The question here is at which biaxial strain in the (0001) plane the volume per atom of LaSeF (P6_3/mmc) reaches 20.80 Å³, within 0.05 Å³. It is answered with PBEsol calculations in VASP 6.6.1. For this question the available runs cover -1, 0, +1 and +2 % only.

The opening run is made at 0 % and comes out at 20.45 Å³.

Given that stretching a crystal usually gives it more volume, a result that is too low calls for a move toward +1 %. The run there gives 20.69 Å³.

The last step went the right way but not far enough, so the next run is at +2 %, further on, and gives 20.92 Å³.

Although +1 % and +2 % are adjacent settings whose results enclose the target of 20.80 Å³, neither falls within the tolerance, so the search finds no match. Of the two, +1 % comes closest at 20.69 Å³. A linear interpolation between them suggests the target would be reached near +1.5 %.